### Finding a desired minimum direct gap among crystals of space group P6_3mc

We look among 11 crystals of space group P6_3mc for one with a minimum direct gap of 0.945 eV, within 0.080 eV. The minimum direct gap is calculated for one candidate at a time, with PBEsol in ABINIT. For each candidate, the volume per atom is known from earlier calculations. The values are as follows.

```
candidate  volume per atom (Å³)
VAlC2                      11.6
ZnS                        19.2
AlGa2N3                    11.1
HfSiC2                     12.9
NbAlC2                     12.9
KSnAs                      31.0
GeC                        11.9
Ga4SbP3                    22.0
KSnSb                      35.8
ZnTe                       28.0
KSnP                       28.9
```

For crystals of space group P6_3mc, volume per atom and minimum direct gap mostly move in opposite directions in earlier results. A larger volume per atom therefore suggests a smaller minimum direct gap.

A first calculation, for ZnTe, gives 1.256 eV. Since the value is too high, we try KSnP. Its volume per atom of 28.9 Å³ is larger. The result is 0.906 eV. It meets the target within the tolerance. The search ends after two runs.